Here we search among 14 crystals of space group I-42m for one with a maximum zone-centre phonon frequency without LO shift of 757.8 cm⁻¹, within 20.0 cm⁻¹. Each candidate is calculated in turn with MACE-MPA-0 in MACE.

The following table summarises what earlier calculations tell us about the mean nearest-neighbour distance of each candidate.

```
candidate   mean nearest-neighbour distance (Å)
Sc2ZrPbO6                                  2.16
CaZr2PbO6                                  2.21
Ga4Sn3Pb                                   2.88
Zr2TiSnO8                                  2.01
Zr2HfTiS8                                  2.47
Mg2AlCuS4                                  2.34
In2CdGeAs4                                 2.56
GaCu2BS4                                   2.09
LaGa2FeO6                                  2.04
LaYSc2O6                                   2.14
AlCu2AgTe4                                 2.62
LiHf2SbO6                                  2.16
HfAu4S4                                    2.51
YTlSn2O6                                   2.20
```

Earlier results for crystals of space group I-42m show that those with a larger mean nearest-neighbour distance mostly have a lower maximum zone-centre phonon frequency without LO shift, and we use this to guide the choice.

The first candidate is AlCu2AgTe4, and its maximum zone-centre phonon frequency without LO shift comes out as 281.3 cm⁻¹.

To bring the result up, we choose LaYSc2O6, whose mean nearest-neighbour distance is smaller at 2.14 Å. The calculation gives 745.5 cm⁻¹.

With this result inside the tolerance, the search has found its crystal after two runs.